Dependence of the net spin moment per atom of CaFe2O4 (Cmcm) on strain along [001] under uniaxial stress

Calculations with PBEsol in GPAW 26.7.0 serve to find the strain along [001] under uniaxial stress that brings the net spin moment per atom of CaFe2O4 (Cmcm) to 1.00 μB, to within 0.01 μB. Calculations are available only at -2, -1, 0, +1 and +2 %, so the answer must be chosen from these settings.

A first calculation at 0 % yields 1.04 μB. With the value above the target and no slope available from one run, a second run is made at −2 %, giving 0.96 μB. The last two points, joined by a straight line, meet the target at roughly −1.0 %. The closest available setting is −1 %, with a result of 1.00 μB. The result is within the tolerance, which ends the search after three runs.